For TiSi (Cmmm), the biaxial strain in the (100) plane is sought at which the volume per atom comes to 13.863 Å³ (within 0.030 Å³). The runs use PBEsol in VASP 6.6.1. Only the settings -2.4, -1.2, 0, +1.2 and +2.4 % are available for runs.

The first run, at 0 %, gives 14.113 Å³.

-2.4 % is chosen next, because the value is too high and stretching a crystal usually gives it more volume. It gives 13.874 Å³. That is within the tolerance. The search stops here, after two runs.